## A crystal of required substitution energy, sought among sulfur-doped crystals

The 13 sulfur-doped crystals considered here are calculated one at a time with PBEsol in the unnamed plane-wave code, until one gives a substitution energy of 3.362 eV within 0.200 eV.

For each candidate, the change in volume per atom has already been calculated. The values are as follows.

```
candidate   crystal structure                     defect  change in volume (%)
YAlAsP                   Pmm2  S-doped, cell of 32 atoms                  -0.5
LiLa2FeO6                 R-3  S-doped, cell of 40 atoms                   3.8
In3AgP2Te2              P-4m2  S-doped, cell of 32 atoms                   0.9
Ti4NbAl2C3                R3m  S-doped, cell of 40 atoms                   1.8
Ti2CN                    Pmmn  S-doped, cell of 32 atoms                   3.5
BaCu4As2                 R-3m  S-doped, cell of 28 atoms                  -0.8
Ti3Se4                 P6_3/m  S-doped, cell of 28 atoms                  -0.7
ThBaTe4                  C2/m  S-doped, cell of 36 atoms                  -1.0
AlCuSe2                 I-42d  S-doped, cell of 32 atoms                  -1.0
Mg2GaCuSe4              I-42m  S-doped, cell of 40 atoms                  -0.8
LiNbO3                    R-3  S-doped, cell of 40 atoms                   3.6
Al2InN3                    Cm  S-doped, cell of 36 atoms                   3.7
Mo3P2C                    R32  S-doped, cell of 24 atoms                   2.5
```

Among sulfur-doped crystals, a larger change in volume per atom has mostly gone with a higher substitution energy in earlier results, and the choice is guided by this. Starting with S-doped BaCu4As2, one obtains -0.369 eV. The result falls short of the target. The next candidate is therefore S-doped LiNbO3, whose change in volume per atom is larger at 3.6 %, and it yields 3.487 eV. With the target of 3.362 eV met within the tolerance, the search ends here, after two runs, with this crystal.